Among 12 films that contain sulfur, one with a net spin moment per atom of 3.6 μB (tolerance 0.1 μB) is wanted. Candidates are calculated singly with PBEsol in VASP 6.6.1.

For each candidate, the mean nearest-neighbour distance is already known from previous calculations:

| candidate | crystal structure | film | mean nearest-neighbour distance (Å) |
|---|---|---|---|
| GaMo4S8(001) | F-43m | 14.5 Å | 2.3084 |
| TlFeNiS2(100) | I-4m2 | 3.7 Å | 2.3142 |
| EuS(110) | rock salt | 6.1 Å | 2.8246 |
| MnS(001) | – | 12 Å, Mn at the surface | 2.4369 |
| SmS(001) | rock salt | 5.7 Å | 2.8164 |
| TlNi2SO(101) | – | 7 Å, O at the surface | 2.1248 |
| Ti3Nb3S2O10(100) | – | 10 Å, S at the surface | 2.0046 |
| CeBiS2O(100) | P4/nmm | 4.0 Å | 2.4071 |
| Cu3SO2(101) | – | 8 Å, S at the surface | 1.9421 |
| Mn3Cd2S5(001) | – | 12 Å, Cd at the surface | 2.4578 |
| NaPrS2(11-20) | R-3m | 4.1 Å | 2.6405 |
| La2FeS2O2(010) | C2/m | 3.9 Å | 2.1208 |

Previous results for films that contain sulfur show mean nearest-neighbour distance and net spin moment per atom rising together in most cases, with a larger mean nearest-neighbour distance usually paired with a larger net spin moment per atom. This guides the selection.

The search begins with Cu3SO2(101), whose net spin moment per atom is 0.0 μB. The result is below the target. We move to a larger mean nearest-neighbour distance and try EuS(110) (2.8246 Å), which gives 3.5 μB. This is the crystal the search was looking for.